We looked for a crystal among 10 crystals that contain platinum whose Fermi velocity is 3.94 ×10⁵ m/s, within 0.08 ×10⁵ m/s, calculating one candidate at a time using r2SCAN-L in VASP 6.6.1. The mean atomic mass of every candidate is already known and is listed below.

```
candidate	mean atomic mass (u)
Pt3Rh (Cu3Au type)	172.04
TiPt (CsCl type)	121.47
FePt (P4/mmm)	125.46
Pt3Rh (Cmmm)	172.04
FeNiPt2 (P4/mmm)	126.17
PtRu (CsCl type)	148.07
TiPt (R-3m)	121.47
NbPt (Pmma)	143.99
PdPt3 (Cmmm)	172.91
Cu3Pt (I4/mmm)	96.43
```

Earlier data on crystals that contain platinum point the way here. Those with a higher mean atomic mass mostly show a lower Fermi velocity.

1. A first calculation for FePt yields a Fermi velocity of 5.13 ×10⁵ m/s.
2. Too high, so we looked for a higher mean atomic mass. The choice is PtRu, whose mean atomic mass is 148.07 u, and the result is 3.95 ×10⁵ m/s.

That settles it. This crystal is the one looked for, after two runs in total.